Which of 10 crystals that contain tellurium reaches a volume per atom of 24.33 Å³, to within 0.70 Å³? Candidates are calculated in turn with PBEsol in VASP 6.6.1. The table gives the known mean atomic mass of every candidate.

```json
[
  {"candidate": "RhTe", "structure": "CsCl type", "mean atomic mass (u)": 115.25},
  {"candidate": "NaScTe2", "structure": "P4/nmm", "mean atomic mass (u)": 80.79},
  {"candidate": "Bi2Te2Se", "structure": "R-3m", "mean atomic mass (u)": 150.43},
  {"candidate": "CuTe", "structure": "Pmmn", "mean atomic mass (u)": 95.57},
  {"candidate": "ZnCdTe2", "structure": "R3m", "mean atomic mass (u)": 108.25},
  {"candidate": "Cu2Te", "structure": "P6/mmm", "mean atomic mass (u)": 84.90},
  {"candidate": "PbTe2", "structure": "fluorite", "mean atomic mass (u)": 154.13},
  {"candidate": "CdTe", "structure": "zinc blende", "mean atomic mass (u)": 120.00},
  {"candidate": "TiTe", "structure": "R-3m", "mean atomic mass (u)": 87.73},
  {"candidate": "BaTeH6", "structure": "R-3", "mean atomic mass (u)": 33.87}
]
```

Earlier results show a trend among crystals that contain tellurium: the mean atomic mass and the volume per atom mostly rise together, so a higher mean atomic mass points to a larger volume per atom. The candidates are chosen accordingly.

For TiTe, the first candidate, the result is 21.56 Å³.

This is too low, so a crystal with a higher mean atomic mass is next: CuTe, with 95.57 u. It gives 22.17 Å³.

Following a straight line through the two latest results, the target lies at a mean atomic mass near 123.33 u, so CdTe (120.00 u), the nearest remaining candidate, is tried and gives 34.30 Å³.

A straight line through the last two results puts the target at a mean atomic mass of about 99.92 u. Of the remaining candidates, ZnCdTe2 comes nearest with 108.25 u and gives 31.45 Å³.

At this point the search is closed without a result. Its guiding rule and the values obtained so far require mean atomic mass between 95.57 u and 108.25 u. The untried candidates all lie outside this window. The nearest computed value was CuTe's, at 22.17 Å³.